At which biaxial strain in its plane does the film height of AlB3P2N2 (single layer) come to 3.329 Å, within 0.020 Å? Calculations with PET-OMat-S in UPET 0.3.1 are used to answer this. Calculations are available only at the following settings: -3, -1.5, 0, +1.5 and +3 %.

The search begins at 0 %, which gives 3.415 Å.

The value is too high. As a single run gives no direction, a second is made at −3 %, giving 3.629 Å.

Drawing a straight line through the last two results gives about +1.2 % for the target. The run is made at +1.5 %, the nearest available setting, and yields 3.332 Å.

As this falls within the tolerance, the search is complete.